At which share of Hg replaced by Zn does the band gap of Cd3Hg2Te4Se (I-4m2) reach 1.14 eV, within 0.04 eV? To answer this, we ran r2SCAN calculations in GPAW 26.7.0. We only have calculations at 0, 25, 50, 75 and 100 %, so those are the settings to choose from.

We start at 25 %, which gives 0.55 eV. This is too low. A single run can't tell us which way to move, so the next run is at 0 %, giving 0.37 eV. The last step went the wrong way, so the next run is on the other side, at 75 %. It gives 0.95 eV. A straight line through the last two runs reaches the target at about 100 %. The nearest available setting is 100 %, which gives 1.15 eV. It is within the tolerance, so the search is done after four runs.